**Finding the biaxial strain in the (010) plane that gives CuSe2O5 (C2/c) a chosen density**

Here we search for the biaxial strain in the (010) plane that brings the density of CuSe2O5 (C2/c) to 4.70 g/cm³, to within 0.01 g/cm³. Each trial is a calculation with r2SCAN+D3(BJ) in VASP. Only -1.5, -0.75, 0, +0.75 and +1.5 % are available as settings for the runs, and any answer must be chosen from among them.

The first run is made at 0 % and gives a value of 4.62 g/cm³.
With a value that is too low, we can use what physics tells us to pick the next setting. In this case stretching a crystal usually lowers its density, which points toward -1.5 %, and that setting gives 4.70 g/cm³.
The result lies within the tolerance, which means the search is finished. Reaching 4.70 g/cm³ took two runs.